At which biaxial strain in the (110) plane does the mean nearest-neighbour distance of TaFePb2O6 (P4/mmm) reach 2.115 Å, within 0.001 Å? Calculations with SevenNet-0 in SevenNet 0.13.0 answer this. Runs could be performed at -3.6, -2.4, -1.2 and 0 % and at no other settings.

A first calculation at 0 % gives 2.142 Å.
Here the value was too high, and stretching a crystal usually moves its atoms apart. The next setting chosen on that basis was -1.2 %, giving 2.134 Å.
Drawing a straight line through the last two results puts the target near -4.0 %, so the next run is at -3.6 %, the closest setting available. It gives 2.115 Å.
The result falls within the tolerance, which concluded the search.